Our task is to find the strain along [100] under uniaxial stress at which Nb6C5 (C2/m) has a uniaxial stress of 4.382 GPa, within 0.900 GPa. Calculations with PBE, run in VASP, will answer it. The choice is restricted to -2.4, -1.2, +1.2 and +2.4 %, since these are the only settings at which a run can be made.

Our first calculation is made at -2.4 %. It gives -9.328 GPa. So far the value is too low. Physics gives a clear hint here: more stretching needs more tensile stress. Following that hint, we move to -1.2 % and obtain -4.550 GPa. By a straight-line estimate from the two latest runs, we need about +1.0 %. The closest setting is +1.2 %, which gives 4.348 GPa. That is close enough to the target of 4.382 GPa, so we stop.

To keep track of the procedure, the table below shows every run in turn, from the first to the last.

```
strain (%)  uniaxial stress (GPa)
-2.4                       -9.328
-1.2                       -4.550
1.2                         4.348
```